The task is to find the share of Ag replaced by Al at which TiAg3 (P6_3/mmc) has a density of 7.03 g/cm³, allowing a deviation of 0.30 g/cm³. To do so, we perform calculations with PET-OMat-S in UPET 0.3.1. The available settings are limited to 0, 33.3, 50, 83.3 and 100 %, and the answer must be sought among these.

At 50 %, the calculated value is 6.19 g/cm³.
The result falls short of the target. With only one point, the right direction is unknown, so a second calculation follows at 0 %. It gives 8.75 g/cm³.
A straight line through the last two results reaches the target at about 34 %. The nearest available setting is 33.3 %, which gives 7.13 g/cm³.
The value agrees with the target of 7.03 g/cm³ within the tolerance, which concludes the search after three runs.

Each run mentioned in this section appears in the table below, in chronological order.

| share replaced (%) | density (g/cm³) |
|---|---|
| 50 | 6.19 |
| 0 | 8.75 |
| 33.3 | 7.13 |